Bulk modulus across crystals with the zinc-blende structure: finding a suitable candidate

Using PBE in the unnamed code, we calculate the bulk modulus of 12 crystals with the zinc-blende structure one by one until we find a value within 4.0 GPa of 42.0 GPa. For each candidate we already have the mean nearest-neighbour distance from previous calculations, as listed here:

```
candidate	mean nearest-neighbour distance (Å)
GaP	2.38
InSb	2.87
SiC	1.90
CdTe	2.87
GaAs	2.49
HgSe	2.71
GaSb	2.69
PtSi	2.35
CdO	2.22
AlSb	2.70
HgTe	2.88
MgO	2.00
```

Among crystals with the zinc-blende structure, a larger mean nearest-neighbour distance has mostly gone with a lower bulk modulus in earlier results, and this guides which candidate to try next.

Run 1: MgO, giving 114.2 GPa. Since the value is too high, the next choice is GaAs, whose mean nearest-neighbour distance of 2.49 Å is larger. It yields 60.5 GPa. According to a straight line through the two most recent results, the target corresponds to a mean nearest-neighbour distance of about 2.66 Å. The candidate closest to this value is GaSb, with 2.69 Å, and it produces 44.7 GPa. This is close enough to the target, and the search among the candidates ends here after three runs.